### Progress on adjusting share of Sn replaced by Si to bring the lattice parameter a of Sn (I4_1/amd) to a target value

The question for Sn (I4_1/amd) is at which share of Sn replaced by Si its lattice parameter a reaches 5.8152 Å, within 0.0400 Å. We answer it with PET-OMAD-S calculations in UPET 0.3.1. The calculations can be done at 0, 12.5, 50, 75 and 100 % and at no other settings.

The first run, at 100 %, gives 4.7785 Å. The first run already used the setting at the end of the range, and its value came out too low. Only settings on one side remain, so the next run used 75 %, which gave 5.0437 Å. The last two runs define a straight line that crosses the target at about 2 %. At 0 %, the closest setting we can use, the result is 5.8313 Å. This result is inside the tolerance, so the search is complete.